Finding the share of Se replaced by S at which Bi2TeSe2 (R-3m) reaches a target volume per atom

We search for the share of Se replaced by S at which the volume per atom of Bi2TeSe2 (R-3m) equals 27.97 Å³ within 0.10 Å³, using PET-OMat-S+D3(BJ) in UPET 0.3.1. Runs can only be done at 0, 33.3, 66.7, 83.3 and 100 %. Nothing in between is available.

At 83.3 %, the first calculation yields 28.35 Å³.

With the value too high and no trend from one run, the next calculation at 100 % gives 28.01 Å³.

That is close enough to the target of 27.97 Å³, so the search stops here after two runs.